# Searching among crystals that contain chromium for a target density of states near the Fermi level

Here the question was which of 10 crystals that contain chromium reaches a density of states near the Fermi level of 0.53 states/eV per atom, to within 0.03 states/eV per atom. The candidates were done one after another with LDA in GPAW.

Previous calculations provide the mean nearest-neighbour distance of all candidates, as follows:

| candidate | mean nearest-neighbour distance (Å) |
|---|---|
| MnCrGa2 (Heusler) | 2.5277 |
| TiCrCN (P4/mmm) | 2.0285 |
| MnCrTe2 (Pnnm) | 2.6653 |
| CrPt5 (Cmmm) | 2.6719 |
| TiCrPb2O6 (P4/mmm) | 2.0598 |
| MnCr3Si4 (R3) | 2.2651 |
| CrRh3 (Cu3Au type) | 2.6257 |
| CrN (P6_3/mmc) | 1.9777 |
| TaNbCrC3 (P3m1) | 2.1235 |
| CrB3 (R-3m) | 1.8099 |

A helpful pattern from earlier work on crystals that contain chromium is that those with a larger mean nearest-neighbour distance mostly have a higher density of states near the Fermi level. We can use that to decide which candidate to try. The search begins with CrRh3. Its density of states near the Fermi level is 0.89 states/eV per atom. The result is above the target. I therefore moved to a crystal with a smaller mean nearest-neighbour distance, namely TaNbCrC3 (P3m1) (2.1235 Å), which gives 0.57 states/eV per atom. A straight line through the last two results puts the target at a mean nearest-neighbour distance of about 2.0607 Å. Of the crystals left, TiCrPb2O6 comes nearest (2.0598 Å), and it gives 0.30 states/eV per atom. So the search ends here with no hit. It is worth seeing how that conclusion is reached. The results and the guiding rule together say the wanted crystal should have a mean nearest-neighbour distance between 2.0598 Å and 2.1235 Å, and when I checked the candidates we had not run yet, none of them fell between those values. The closest result was TaNbCrC3 (P3m1)'s, at 0.57 states/eV per atom.